Which of these 10 crystals that contain arsenic has a minimum direct gap of 1.040 eV, within 0.040 eV? I calculated the minimum direct gap one candidate at a time with PBE in SIESTA 5.4.2.

Here is the formation energy for each candidate, taken from earlier calculations.

```
candidate,structure,formation energy (eV/atom)
TaNbAs2O10,Pm,-1.7238
Al2InAsP2,Imm2,-0.4691
Al6Sb2As3P,Cm,-0.3983
Ga5AsP4,Imm2,-0.4079
Al2InAs2P,Imm2,-0.4463
Al6GaAs7,I-4m2,-0.4941
K2Be2SbAs,P-6m2,-0.2824
CdAs2,I4_122,-0.0726
Al5In3Sb4As2P2,Cm,-0.2479
Ga2In3As2P3,Cm,-0.2831
```

Past results on crystals that contain arsenic point one way. A higher formation energy usually comes with a smaller minimum direct gap, and that helps decide what to try.

I started with Al2InAsP2, which gives a minimum direct gap of 1.284 eV. Too high. Going to a higher formation energy, I picked Al5In3Sb4As2P2 (-0.2479 eV/atom), which gives 0.398 eV. The last two results, joined by a straight line, point to a formation energy of about -0.4082 eV/atom. Among the candidates left, Ga5AsP4 is nearest, with -0.4079 eV/atom, and gives 1.224 eV. A straight line through the last two results puts the target at a formation energy of about -0.3723 eV/atom. Among the remaining candidates, Al6Sb2As3P comes nearest, at -0.3983 eV/atom. It gives 1.046 eV. That is the one. Finished after four runs.